Among 11 crystals that contain lead, one with a band gap of 2.489 eV, within 0.100 eV, is sought. The band gap is calculated for one candidate after another with TPSS in VASP 6.6.1.

The candidates are listed below together with their mean nearest-neighbour distance, taken from earlier calculations.

| candidate | mean nearest-neighbour distance (Å) |
|---|---|
| SnPbTeSe (R3m) | 3.0929 |
| Ba2TiPbO6 (Amm2) | 2.1472 |
| Pb4SeS3 (Pm-3m) | 3.0156 |
| GePb3C2 (P6_3mc) | 2.4066 |
| SnPbTe2 (P4/mmm) | 3.2335 |
| ScTaPb2O6 (Amm2) | 2.0644 |
| PbAs (WC type) | 3.2766 |
| Pb4Se3S (Pm-3m) | 3.0671 |
| Pb6SeS5 (C2/m) | 2.9757 |
| LaAl2Pb2 (P-3m1) | 2.9600 |
| BaPbAsBr (Pmm2) | 2.9880 |

Earlier results for crystals that contain lead indicate that a larger mean nearest-neighbour distance mostly comes with a smaller band gap, and the candidates are chosen with this in mind. SnPbTeSe is calculated first and yields 0.224 eV. As the value is too low, ScTaPb2O6 is calculated next, its mean nearest-neighbour distance being smaller at 2.0644 Å. The result is 2.771 eV. From a linear estimate through the last two results, the target corresponds to a mean nearest-neighbour distance of about 2.1783 Å. The closest remaining candidate is Ba2TiPbO6, with 2.1472 Å, which yields 0.668 eV. From the results so far and the rule that guided the search, the wanted crystal is expected to have a mean nearest-neighbour distance between 2.0644 Å and 2.1472 Å. No untried candidate falls in this range, so the search is ended here. The closest result was obtained for ScTaPb2O6, with 2.771 eV.